Here is how I searched 14 crystals of space group R3m for a formation energy of -0.3040 eV/atom, within 0.0200 eV/atom. The runs used r2SCAN+D4 in the unnamed plane-wave code, one candidate at a time.

These are the volumes per atom from earlier calculations, one per candidate.

```
candidate   volume per atom (Å³)
Cd5SeS4                   25.754
In5SbAsP3                 27.788
Ga4CdBi4S                 30.343
In2AsP                    26.825
Al4BiSbAs2                26.388
Cd2PCl                    27.517
Al2AsP                    21.480
Hg2AsI                    33.908
Ga2AsP                    21.208
Bi5Sb3                    34.193
Li4CuAgSb2                16.615
Al5As2P3                  21.254
AgBiPI                    26.842
SiC                       10.263
```

Earlier results for crystals of space group R3m show that those with a larger volume per atom mostly have a higher formation energy. I used that to pick the next candidate. The first candidate was Al2AsP. Its formation energy came out at -0.6673 eV/atom. That is too low, so I picked a crystal with a larger volume per atom: Ga4CdBi4S, at 30.343 Å³. It gave -0.1457 eV/atom. The last two results, on a straight line, call for a volume per atom near 27.653 Å³. Among the remaining crystals, In5SbAsP3 is closest with 27.788 Å³. Its result was -0.3011 eV/atom. That matches -0.3040 eV/atom within the tolerance. This is the one. It took three runs.